Search among 10 films with (001) faces that contain oxygen for an electron affinity of 3.687 eV within 0.100 eV, calculating one candidate at a time with r2SCAN in the unnamed plane-wave code. Earlier calculations give the band gap of each candidate:

```
candidate          crystal structure                     film  band gap (eV)
TiO2(001)                     rutile                   14.6 Å           2.60
ZnSnO3(001)                     C2/m                   17.6 Å           1.98
NbGaO4(001)                     P2/c                   12.4 Å           3.11
LaBiO4(001)                        –   10 Å, O at the surface           1.13
CO2(001)                    P4_12_12                    9.9 Å           6.26
La5Bi5Se2O18(001)                  –  10 Å, Se at the surface           0.54
GeSnO4(001)                   P2_1/c                    5.1 Å           1.61
ZrSeO(001)                     P2_13                    5.8 Å           2.18
TaInO4(001)                     P2/c                   10.3 Å           3.33
Ga2O3(001)                      C2/m                   16.9 Å           1.75
```

Among films with (001) faces that contain oxygen, a larger band gap has mostly gone with a smaller electron affinity in earlier results. The choice follows this. LaBiO4(001) first: 4.832 eV. This is too high, so a crystal with a larger band gap is taken next: TiO2(001), whose band gap is 2.60 eV. It gives 3.672 eV. It is within tolerance, so this is the crystal sought.